We search 13 films that contain magnesium for an ionisation energy of 3.34 eV, within 0.20 eV. Candidates are calculated one by one with HSE06 in VASP. From earlier calculations, the candidates have these band gaps:

```
candidate          crystal structure    film  band gap (eV)
MgTiO3(11-20)                    R3c   7.6 Å          4.756
MgCN2(11-20)                P6_3/mmc   8.1 Å          4.289
MgZn2P2(11-20)                 P-3m1   9.8 Å          1.282
Mg2C(111)               antifluorite  15.7 Å          1.464
Mg2V2O7(110)                    C2/m  15.1 Å          4.408
Mg2CdSeS2(100)                Cmc2_1  12.3 Å          3.575
MgGeO3(10-11)                    R-3  16.4 Å          4.332
MgHgS2(010)                       Cm  10.3 Å          2.663
MgZn3Cd2S6(10-10)               P31m   5.9 Å          3.550
Mg2CdHgTe4(11-20)               P3m1   6.9 Å          2.550
Ba2MgAs2(100)                 Cmc2_1   9.1 Å          1.043
MgTe(11-20)                NiAs type   8.4 Å          2.548
BaMg2As2(11-20)                P-3m1   6.7 Å          1.282
```

A guide for films that contain magnesium: when the band gap is larger, the ionisation energy is mostly higher. Earlier results show this.

We start with MgCN2(11-20), which gives 5.94 eV.

This lies above the target. We move to a smaller band gap and pick MgTe(11-20) (2.548 eV). It gives 6.31 eV.

The result for MgTe(11-20) moved away from the target, against the rule of thumb. So band gap is not all that counts. The search goes on. We need to come down, so we choose Ba2MgAs2(100), whose band gap is smaller, at 1.043 eV. This gives 3.52 eV.

So this crystal is the one. The search took three runs.